Which of 14 crystals that contain niobium reaches a band gap of 2.9 eV within 0.1 eV? We answer this by calculating each candidate in turn with PBE0@PBE in GPAW. The structures come from a prior relaxation with LDA. For every candidate, we know the mean atomic mass in advance, as the table shows.

```
candidate	mean atomic mass (u)
Na2TaNbO6 (P4/mmm)	41.6
LiNbO3 (R-3c)	29.6
Hf2NbIrO8 (Cmm2)	64.2
Li2TaNbO6 (R3)	38.4
NaNbO3 (Pna2_1)	32.8
LaNbO4 (P-4m2)	49.3
NaNbO3 (R3c)	32.8
K2TaNbO6 (P4/mmm)	44.8
Cs2TaNbO6 (P4/mmm)	63.6
Li2TaNbN4 (C2/m)	43.0
Rb2TaNbO6 (P4/mmm)	54.1
LiNbO3 (C2/m)	29.6
Sr2NbAlO6 (P4/mmm)	39.1
NaLiTaNbO6 (R3)	40.0
```

The search draws on earlier results for crystals that contain niobium, in which the band gap is mostly smaller where the mean atomic mass is higher.

Our first calculation, on Li2TaNbO6, returns 6.2 eV. Too high. The next candidate, Cs2TaNbO6, has a higher mean atomic mass (63.6 u) and yields 3.8 eV. The result exceeds the target. We therefore pick Hf2NbIrO8, whose mean atomic mass is higher at 64.2 u, and obtain 2.9 eV. The search therefore ends with this crystal after three runs.